Which of 12 crystals of space group Pm that contain phosphorus has a formation energy of -0.39 eV/atom, within 0.02 eV/atom? The formation energy is calculated with PBE in VASP, one candidate at a time.

Values of volume per atom from earlier calculations are available for all candidates and are shown in the following table.

| candidate | volume per atom (Å³) |
|---|---|
| GaIn3As3P | 27.32 |
| TaNbAsP | 16.78 |
| Al5GaSb3As2P | 26.24 |
| Cr8Co4AsP11 | 12.20 |
| AlGa2InP4 | 22.18 |
| Co7NiP4 | 10.66 |
| NbNi3P2 | 12.28 |
| Ga4As2PN | 19.79 |
| FeNiP | 11.06 |
| Tm2Mn3Cu9P7 | 14.01 |
| ScAlGaBP4 | 19.13 |
| Al2GaInPN3 | 15.67 |

Earlier results show a trend for crystals of space group Pm that contain phosphorus. Those whose volume per atom is larger mostly have a higher formation energy, and this guides the selection. First, NbNi3P2 is calculated. Its formation energy is -0.66 eV/atom. To bring the value up, AlGa2InP4 is chosen for its larger volume per atom of 22.18 Å³. It yields -0.40 eV/atom. This is the crystal the search was looking for.